**Finding a crystal with a target minimum direct gap among crystals of three elements**

Suppose we need a minimum direct gap of 1.001 eV, within 0.200 eV, and have 9 crystals of three elements to choose from. Using r2SCAN0 in VASP 6.6.1, we calculate the minimum direct gap of one candidate after another. The crystal structures were relaxed beforehand with another method, PBE+D3(BJ). The mean atomic mass of every candidate is already known:

| candidate | structure | mean atomic mass (u) |
|---|---|---|
| BiSbS3 | R3m | 85 |
| CdH2O2 | P-3m1 | 29 |
| Sc2Te2Se | R3m | 85 |
| Bi2Te2Se | R3m | 150 |
| ZrPtSe4 | P2/m | 100 |
| AlBN2 | P-6m2 | 16 |
| SiSeS | P3m1 | 46 |
| BiSbTe3 | R3m | 143 |
| Sb2Te2Se | R3m | 116 |

Among crystals of three elements, a higher mean atomic mass mostly goes with a smaller minimum direct gap, according to earlier results. This helps us choose.

First comes AlBN2: 4.698 eV. The result is above the target, so we move to a higher mean atomic mass. The crystal BiSbTe3, at 143 u, gives 0.903 eV. That matches 1.001 eV closely enough, and we have found our crystal.